We want to find the pressure at which MgCdS2 (R-3m) has a minimum direct gap of 2.258 eV, to within 0.007 eV, using r2SCAN in GPAW. Only the settings 0, 4, 8 and 12 GPa are available for runs, so the search is limited to these.

The search begins at 0 GPa, where the value is 2.148 eV.

Since the extreme setting we began with gave a value that was too low, the search could only proceed in one direction. Running 8 GPa next gave 2.254 eV.

With that, the result sits within the tolerance of the target, and the search closes after two runs.